The aim is to find, among 16 crystals that contain tin, a crystal whose volume per atom is 16.1 Å³ within 0.8 Å³. We use r2SCAN in the unnamed code and calculate one candidate at a time. The known mean atomic mass of each candidate is given in the following table.

\begin{tabular}{lr}
\hline
candidate & mean atomic mass (u) \\
\hline
Sr2TiSnO6 (Fm-3m) & 43.78 \\
Sn2Se6C (C222) & 80.36 \\
TlCuSnN2 (P-4m2) & 82.93 \\
Si3GeSn2Sb8 (Pm) & 97.74 \\
ZrSn3O8 (Cm) & 47.95 \\
La2Ni2Sn (P4/mbm) & 102.78 \\
Sn2CO6 (C222) & 38.38 \\
Si3GeSnPb3 (Cm) & 112.15 \\
ZnSnO3 (R-3) & 46.42 \\
Si2Sn (I4\_1/amd) & 58.29 \\
LuAgSn (P-62m) & 133.85 \\
W2MoSn6 (C222) & 130.65 \\
In2Ag9Sn (P2/m) & 109.93 \\
Ge11Sn3 (R3m) & 82.50 \\
ZrGe3Sn2O9 (P-3m1) & 46.03 \\
Ti4InSnC2 (P-6m2) & 56.13 \\
\hline
\end{tabular}

In earlier results for crystals that contain tin, a higher mean atomic mass usually came with a larger volume per atom. The search makes use of this.

The first candidate is Sn2Se6C, and its volume per atom comes out as 33.8 Å³.

This is too high, so we go to a crystal with a lower mean atomic mass: Sn2CO6, whose mean atomic mass is 38.38 u. It gives 16.4 Å³.

This crystal meets the target of 16.1 Å³, so the search stops after two runs.